The task is to find the strain along [100] under uniaxial stress at which Cd2Ge2AsP3 (C2) has a uniaxial stress of 1.592 GPa, to within 0.200 GPa, using calculations with HSE06 in the unnamed code. You are limited to the settings -2, -1, +1 and +2 %, and no runs can be made at values in between.

Our first run is at +1 %, and it comes out at 0.821 GPa.

Our current result is too low, and we know that more stretching needs more tensile stress. This tells us which side of the range to search, and the next run, with +2 %, gives 1.650 GPa.

That is close enough to the target of 1.592 GPa, and the search stops after two runs.

Interpolated between the runs, the setting for exactly 1.592 GPa comes out at around +1.93 %.